# Formation energy screening of crystals that contain indium against a target value

This section searches 14 crystals that contain indium for one with a formation energy of -0.97 eV/atom within 0.07 eV/atom. Each candidate's formation energy is calculated in turn with PBE, using VASP 6.6.1.

The table below lists the known mean atomic mass of each candidate.

```
candidate,mean atomic mass (u)
Sc2AlInN4 (Cmmm),36
GaInCu2O4 (P-6m2),47
Ga5In3Sb8 (Pm),104
MgAlInS4 (Imma),42
Mg2Al3InO8 (Cm),27
Ga4InSb4As (R3m),96
La11In5Tl4Co4 (Cmmm),131
Ga2In3N5 (R-3m),55
In2BiP (R3m),117
MnInPt (P6_3/mmc),122
InFeO3 (cubic perovskite),44
GaInO3 (R32),47
In3CuAg3Sn (Pmm2),106
InCu2 (Amm2),81
```

Among crystals that contain indium, a higher mean atomic mass has mostly gone with a higher formation energy in earlier results. This trend is used to choose which candidate to try. InCu2 is taken first, and its formation energy is 0.11 eV/atom. The result lies above the target. The next choice, Sc2AlInN4, has a lower mean atomic mass of 36 u and gives -1.07 eV/atom. Drawing a straight line through the two latest results gives a mean atomic mass of about 40 u. MgAlInS4, with 42 u, is the nearest of those remaining and gives -0.98 eV/atom. This crystal is therefore the one being looked for.